At which biaxial strain in the (0001) plane does the volume per atom of LaYBr3Cl3 (P-6) reach 27.9 Å³, within 0.1 Å³? Calculations with PET-MAD-S 1.6 in UPET 0.3.1 answer this. Only the values 0, +0.75, +1.5 and +2.25 % can be sampled in the calculations.

A first run at 0 % yields 27.4 Å³. The value so far is too low. We know that stretching a crystal usually gives it more volume. The next run therefore used +1.5 %. It gave 27.9 Å³. At +1.5 %, the value is 27.9 Å³. This meets the target of 27.9 Å³. The search took two runs.